The density of states near the Fermi level of films with (11-20) faces and the search for a target value

This section describes a search among 12 films with (11-20) faces for a density of states near the Fermi level of 1.037 states/eV per atom, allowing 0.040 states/eV per atom. Candidates are calculated one at a time with PBE in Quantum ESPRESSO. Earlier calculations provide the mean nearest-neighbour distance of every candidate. These values are collected in the following table.

```
candidate        crystal structure                    film  mean nearest-neighbour distance (Å)
Ca6Mg4N5(11-20)                  –  9 Å, Mg at the surface                               2.1611
Ti4CN3(11-20)                 R-3m                   7.5 Å                               2.0364
K2Ba3Sr3(11-20)                R3m                  10.6 Å                               4.2092
ScVC2(11-20)                  R-3m                   9.2 Å                               2.0145
WMo2N3(11-20)                    –   9 Å, W at the surface                               2.1215
Ni2SeS(11-20)                P-6m2                   3.6 Å                               2.2544
CoNiPd(11-20)                 P3m1                   3.9 Å                               2.4057
Ti2PN(11-20)                  R-3m                   6.4 Å                               2.1499
CoRh(11-20)                WC type                   4.0 Å                               2.4104
NbSiC2(11-20)                 P3m1                   6.4 Å                               1.8976
HfMoN2(11-20)                P-6m2                   8.9 Å                               2.1231
YCd2(11-20)                 P6/mmm                   9.9 Å                               3.0338
```

Earlier results for films with (11-20) faces show that those with a larger mean nearest-neighbour distance mostly have a higher density of states near the Fermi level. We use this to guide the choice among the candidates.

We begin with K2Ba3Sr3(11-20), whose density of states near the Fermi level comes out at 1.403 states/eV per atom. We are above the target, so a crystal with a smaller mean nearest-neighbour distance comes next. For YCd2(11-20), with 3.0338 Å, the value is 1.134 states/eV per atom. Drawing a straight line through the last two results, we expect the target near a mean nearest-neighbour distance of 2.6100 Å. The closest remaining candidate is CoRh(11-20) (2.4104 Å), which yields 1.331 states/eV per atom. With CoRh(11-20) the value moves away from the target, which shows that the mean nearest-neighbour distance is not the only factor. We carry on with the search. To bring the value down, the next candidate is ScVC2(11-20), with a smaller mean nearest-neighbour distance, namely 2.0145 Å. Its result is 0.274 states/eV per atom. A linear estimate based on the last two points places the target at a mean nearest-neighbour distance of roughly 2.3003 Å. We therefore calculate Ni2SeS(11-20), whose mean nearest-neighbour distance of 2.2544 Å is closest, and obtain 1.017 states/eV per atom. This is close enough to the target of 1.037 states/eV per atom, so this is the crystal we set out to find.